Finding the strain along [0001] under uniaxial stress that gives Li2NbSbO6 (R-3) a chosen volume per atom

This section looks for the strain along [0001] under uniaxial stress at which the volume per atom of Li2NbSbO6 (R-3) comes to 11.02 Å³ (to within 0.01 Å³). The calculations use PBE in SIESTA. The choice of settings is limited to -0.75, 0, +0.75 and +1.5 %, and no further values can be calculated.

The first run, at 0 %, gives 11.04 Å³. The current value is too high. It is known that stretching a crystal usually gives it more volume, so the appropriate next step is -0.75 %, for which the value is 11.01 Å³. That is close enough to the target to count, and the search ends here.